# Lattice parameter a search among crystals of space group P3m1 that contain iridium

Candidates: 12 crystals of space group P3m1 that contain iridium. Target lattice parameter a 2.806 Å ± 0.060 Å. One calculation per candidate, r2SCAN, the unnamed code.

Candidates with their known mean atomic mass:

```
candidate  mean atomic mass (u)
Al6Cu3Ir                  54.48
Al3CuIr                   67.34
Al2RhIr                   87.27
Ni2CuIr3                 126.27
FeNi2Ir3                 124.98
AgRhIr2                  148.81
CuAgIrRu                 116.18
TiAgIrRu                 112.26
NiIrRu2                  113.26
CuPtIrRu                 137.98
AlCuIr2                  118.74
Al3NiIrRu                 72.15
```

Guide for the search: in earlier results for crystals of space group P3m1 that contain iridium, lattice parameter a mostly falls as mean atomic mass rises, a higher mean atomic mass going with a smaller lattice parameter a.

Run 1, Al3NiIrRu: lattice parameter a 4.174 Å.

Above target. The next candidate, CuPtIrRu, has a higher mean atomic mass of 137.98 u and returns 2.706 Å.

From the last two results, linearly, target at mean atomic mass ≈ 133.50 u. Ni2CuIr3 comes closest with 126.27 u and gives 2.669 Å.

Against the heuristic: Ni2CuIr3 is further from the target. Mean atomic mass is not all that counts. Continuing. To bring the result up, AlCuIr2 is calculated next, with a lower mean atomic mass of 118.74 u. It gives 2.733 Å.

A line through the last two points gives mean atomic mass near 110.15 u. TiAgIrRu, at 112.26 u, is nearest. Result 2.762 Å.

Accepted as the crystal looked for. Total: five runs.